At which biaxial strain in the (001) plane does InAu2PdSn4 (P2/m) attain a density of 9.747 g/cm³ within 0.007 g/cm³? I address this question with PBEsol in VASP. The settings available to me were -0.75, 0, +0.75 and +1.5 %, and I have no results in between.

The initial run at +1.5 % gives a value of 9.661 g/cm³.

At this point my result was too low. It is known that stretching a crystal usually lowers its density, so the next setting I chose was 0 %, and it yielded 9.752 g/cm³.

With 9.752 g/cm³ at 0 %, the target of 9.747 g/cm³ is reached after two runs.

Interpolated between the runs, the exact value of 9.747 g/cm³ lies at about +0.082 %.